At what thickness of a film with (11-20) faces does the ionisation energy of MgZn2P2 (P-3m1) equal 4.968 eV to within 0.020 eV? This is determined by HSE06 calculations in VASP. Calculations are available only at the following settings: 3.9, 5.9, 7.8 and 9.8 Å.

At 3.9 Å the calculation yields 5.453 eV. With 7.8 Å, the next run gives 5.003 eV. This setting was chosen because the first run, made at the outermost available setting, gave a value above the target, which leaves settings on one side only. Right direction, insufficient step. Next run at 9.8 Å: 4.959 eV. The result lies within the tolerance, so the search ends here.